## Which strain along [1-100] under uniaxial stress gives HfTaSnTe6 (P3m1) the mean nearest-neighbour distance we want

Goal: find the strain along [1-100] under uniaxial stress at which the mean nearest-neighbour distance of HfTaSnTe6 (P3m1) is 2.860 Å, give or take 0.001 Å. The calculations are done with r2SCAN+D3(BJ) in VASP 6.6.1. The available settings are -3, -1.5, 0, +1.5 and +3 %, and no others can be run.

The first run, at 0 %, gives 2.870 Å.

Running -3 % next gives 2.851 Å. The choice of side comes from the fact that stretching a crystal usually moves its atoms apart, and the value before it was too high.

A straight line through the last two runs reaches the target at about -1.6 %. The nearest available setting is -1.5 %, which gives 2.860 Å.

The target of 2.860 Å is met within the tolerance, and the search ends here.